### Defect formation energy of point defects in crystals that contain niobium: search for a target value

The task is to find which of 12 point defects in crystals that contain niobium has a defect formation energy of −1.48 eV, within 0.20 eV. The defect formation energy is calculated for one candidate at a time with PBEsol in VASP.

Values of outward shift of the neighbours for each candidate, from earlier calculations, are listed below.

| candidate | crystal structure | defect | mean outward shift of neighbours (Å) |
|---|---|---|---|
| Ti2NbMoN4 | P3m1 | Nb-on-Ti antisite (site 1 of 2), cell of 32 atoms | 0.02 |
| NbPbO3 | cubic perovskite | O vacancy, cell of 39 atoms | 0.00 |
| LuNbO4 | P2/c | Lu vacancy, cell of 23 atoms | 0.18 |
| TaNbCo4 | F-43m | Nb vacancy, cell of 23 atoms | −0.05 |
| Nb2PdSe3S3 | – | Se vacancy (site 1 of 3), sheet, cell of 26 atoms | 0.05 |
| ZrNbN2 | Pmma | N vacancy (next to 2 Nb and 4 Zr), cell of 31 atoms | 0.03 |
| Ti3NbO8 | P2/m | O vacancy (site 3 of 4), cell of 23 atoms | 0.27 |
| KSrNbPO6 | F-43m | Sr-on-K antisite, cell of 40 atoms | −0.04 |
| NbAlPb2O6 | P4/mmm | O vacancy (next to 1 Al and 1 Nb), cell of 29 atoms | 0.09 |
| HfTa2NbC4 | I4/mmm | Nb-on-Ta antisite, cell of 32 atoms | 0.01 |
| Nb2W2C3 | I4/mmm | C vacancy (next to 4 Nb and 2 W), cell of 34 atoms | −0.02 |
| HfNbCN | R3m | Nb-on-Hf antisite, cell of 28 atoms | −0.01 |

Among point defects in crystals that contain niobium, a larger outward shift of the neighbours has mostly been found together with a higher defect formation energy in earlier results. This trend is used to select candidates.

The first candidate is the Se vacancy in Nb2PdSe3S3. Its defect formation energy comes out as 2.23 eV.

Since the value is above the target, the Sr-on-K antisite in KSrNbPO6 is chosen next for its smaller outward shift of the neighbours of −0.04 Å. It yields −1.39 eV.

With this result the target of −1.48 eV is met. This is the crystal sought.